Using PBE in VASP, we calculated the formation energy of one candidate at a time, looking among 12 crystals that contain gallium for a value of -0.1761 eV/atom within 0.0100 eV/atom.

The volume per atom of each candidate was already known from earlier calculations and is listed below.

| candidate | structure | volume per atom (Å³) |
|---|---|---|
| Al2Ga2InSb4As | Cm | 29.93 |
| La2MnGa2Co | P4/nmm | 22.08 |
| Ga4Sb2AsP | Cm | 26.07 |
| Tb4Ga6NiGe6 | Im-3m | 19.22 |
| Ga2In6SbAsP6 | Cm | 26.45 |
| Al2Ga3AsP4 | Imm2 | 21.39 |
| K8NbGaO8 | C2/m | 21.06 |
| Ga2In2SbP3 | Cmm2 | 25.79 |
| AlGa3Au2P6 | Cm | 20.96 |
| La10MnGa3 | P6_3/mmc | 30.95 |
| Mn4AlGaB4 | C2/m | 9.16 |
| Zr2Ga8Co | P4/mmm | 16.78 |

For crystals that contain gallium, earlier results indicated that a larger volume per atom mostly went with a higher formation energy. We used this to choose among the candidates.

We began with AlGa3Au2P6 and obtained -0.1950 eV/atom. The last value fell short of the target, so Al2Ga3AsP4, with its larger volume per atom of 21.39 Å³, was calculated next, giving -0.4841 eV/atom. Against expectation, Al2Ga3AsP4 took the result further from the target. This showed that more than volume per atom was involved, and the search continued. Since the value was below the target, the search moved to a larger volume per atom with Ga2In6SbAsP6, at 26.45 Å³, which gave -0.2280 eV/atom. The value lay below the target, so the search moved to a larger volume per atom. For Al2Ga2InSb4As, with 29.93 Å³, the calculation gave -0.1749 eV/atom. The value was close enough to -0.1761 eV/atom, and the search stopped with this crystal.